**Finding the biaxial strain in the (100) plane that gives Si4Ge3Sn3 (Imm2) a chosen volume per atom**

The question here is at which biaxial strain in the (100) plane the volume per atom of Si4Ge3Sn3 (Imm2) comes within 0.06 Å³ of 24.79 Å³. I answered it with PET-OMAD-S calculations in UPET 0.3.1. My runs can be set up at 0, +1.2, +2.4 and +3.6 % and nowhere else.

A first calculation at +1.2 % gives 25.22 Å³. The current value is too high. From physics, stretching a crystal usually gives it more volume. The next setting is therefore 0 %, and there the value is 24.82 Å³. This is within the tolerance, so I ended the search here.